The task is to find the biaxial strain in the (0001) plane that brings the volume per atom of MoSi2 (P6_222) to 13.91 Å³, within 0.03 Å³, with PET-OMat-S calculations in UPET 0.3.1. Runs could be performed at 0, +1, +2 and +3 % and at no other settings.

Starting at 0 %, the result is 13.53 Å³.

The result is too low, and because stretching a crystal usually gives it more volume, the search moves to +2 %, where the value is 13.89 Å³. The search thus ends after two runs, the target of 13.91 Å³ being met within the tolerance.